Among 15 crystals of three elements we look for a crystal whose volume per atom is 22.4 Å³ to within 0.8 Å³. Each candidate is calculated separately with PET-OMat-S+D3(BJ), using UPET.

For all candidates the mean atomic mass is known in advance:

| candidate | structure | mean atomic mass (u) |
|---|---|---|
| AlCuTe2 | I-42d | 86.43 |
| Al2InP3 | P3m1 | 43.62 |
| VCrO4 | Cmcm | 27.82 |
| Sc3InN4 | R-3m | 38.21 |
| La2Ti2O7 | Cmc2_1 | 44.14 |
| AlInP2 | R3m | 50.94 |
| Bi5SbTe9 | Cm | 154.34 |
| ZrHfS4 | P-4m2 | 66.33 |
| Al4PN3 | P-6m2 | 22.62 |
| CsGaS2 | C2/c | 66.69 |
| As2Te2S | C2/m | 87.42 |
| In3NO3 | R-3m | 58.07 |
| TiSi2O6 | C222 | 22.23 |
| Al8Se5S3 | P3m1 | 44.18 |
| H4C8N | P-1 | 8.78 |

For crystals of three elements, earlier results indicate that a higher mean atomic mass mostly goes with a larger volume per atom. The search uses this relation.

First, CsGaS2 is calculated, with a volume per atom of 30.6 Å³.

Since the value exceeds the target, we turn to a crystal with a lower mean atomic mass, VCrO4 (27.82 u). Its result is 11.9 Å³.

A linear estimate places the target near a mean atomic mass of 49.65 u. The next candidate is AlInP2 (50.94 u), the closest of those remaining, with a result of 22.8 Å³.

This crystal is the one sought, and the search ends.